## Locating the pressure at which AlInSbP (Pmm2) reaches a target lattice parameter c

Using PBEsol in GPAW 26.7.0, we look for the pressure at which the lattice parameter c of AlInSbP (Pmm2) equals 5.9704 Å to within 0.0030 Å. Keep in mind that calculations can be run only at 0, 0.5, 1 and 2 GPa, so the answer has to be one of these settings.

Our starting point is 0 GPa, which gives 5.9942 Å. The result so far is too high, and pressure usually shortens the lattice parameters. On that basis the search continues with 0.5 GPa, which returns 5.9769 Å. The last step went the right way but not far enough, so we go on to 1 GPa. It gives 5.9600 Å. No setting reaches the target of 5.9704 Å within the tolerance. The neighbouring settings 0.5 GPa and 1 GPa give results on either side of it, but neither is close enough. The closest is 0.5 GPa, with 5.9769 Å. A straight line between the two results reaches the target at about 0.69 GPa.

Below, the same runs are set out in a single table, in the order in which they were carried out.

```
pressure (GPa)   c (Å)
0               5.9942
0.5             5.9769
1               5.9600
```